Finding a crystal with a wanted volume per atom among crystals of space group P3m1 that contain tin

The question here is which of 9 crystals of space group P3m1 that contain tin has a volume per atom of 28.612 Å³, within 0.500 Å³. We calculate the volume per atom one candidate at a time, with WC in GPAW.

Each candidate's mean atomic mass is available from the outset and is listed below.

| candidate | mean atomic mass (u) |
|---|---|
| GeSn2C | 81 |
| SiGeSn2 | 85 |
| SnC | 65 |
| MgSnN2 | 43 |
| BeSnSeS | 60 |
| Si3Sn | 51 |
| SiSn | 73 |
| GeSn2Pb | 129 |
| GeSn | 96 |

Previous results for crystals of space group P3m1 that contain tin show volume per atom mostly increasing with mean atomic mass, so the candidates are chosen with that in mind. We start with SnC, which gives 15.880 Å³. We need to go up, so we try GeSn2Pb, whose mean atomic mass of 129 u is higher. The calculation gives 32.899 Å³. The result is above the target. Next is GeSn, whose mean atomic mass is lower at 96 u, and it comes out at 28.588 Å³. That matches 28.612 Å³ within the tolerance, so this crystal is the one, found after three runs.